Screening films with (100) faces for a given ionisation energy

Among 11 films with (100) faces, we look for an ionisation energy of 8.315 eV, within 0.100 eV. The ionisation energy of each candidate is calculated in turn, with PBE+D3(BJ) in Quantum ESPRESSO. Keep in mind that the structures were not relaxed with the same method: the relaxation was done with PBE. From earlier calculations we already know the band gap of every candidate. These values are collected in the following table.

```
candidate,crystal structure,film,band gap (eV)
SiGeO4(100),P-42_1m,8.7 Å,2.805
LaClO(100),P4/nmm,4.1 Å,4.734
SiO2(100),–,"8 Å, O at the surface",4.600
GeSnO4(100),Pmn2_1,9.3 Å,0.382
Si2SO3(100),–,"8 Å, S at the surface",0.717
ZnCd2S3(100),I-4m2,8.1 Å,1.775
GeO2(100),rutile,11.2 Å,1.798
In3AsP2(100),I-4m2,4.3 Å,1.618
ZnGeN2(100),Pna2_1,13.8 Å,1.008
ZnSnO3(100),C2/m,19.0 Å,0.568
AlB2N3(100),I-4m2,8.2 Å,1.577
```

The search is guided by a trend seen in earlier results for films with (100) faces, where a larger band gap mostly goes with a higher ionisation energy.

The first candidate is ZnGeN2(100), and its ionisation energy comes out as 5.455 eV. To bring the result up, we pick a crystal with a larger band gap, namely SiO2(100) at 4.600 eV. The calculation gives 8.614 eV. The result is above the target, so the next candidate should have a smaller band gap. We take SiGeO4(100), whose band gap is 2.805 eV, and get 8.339 eV. This crystal meets the target of 8.315 eV within the tolerance, so it is the one we were looking for. The search took three runs.